To find the biaxial strain in the (010) plane that brings the volume per atom of TaNbP2 (Imm2) to 15.868 Å³ (within 0.020 Å³), I ran a series of PET-OMat-S calculations with UPET. Only the following settings are available for the runs: -1, -0.5, 0, +0.5 and +1 %.

At 0 % the result is 16.050 Å³. The value so far is too high. Since stretching a crystal usually gives it more volume, the next setting to try is −0.5 %, and that gives 15.953 Å³.

A straight line through the last two runs reaches the target at about −0.94 %. The nearest available setting is −1 %, which gives 15.865 Å³. The result is within the tolerance around the target, which ends the search after three runs.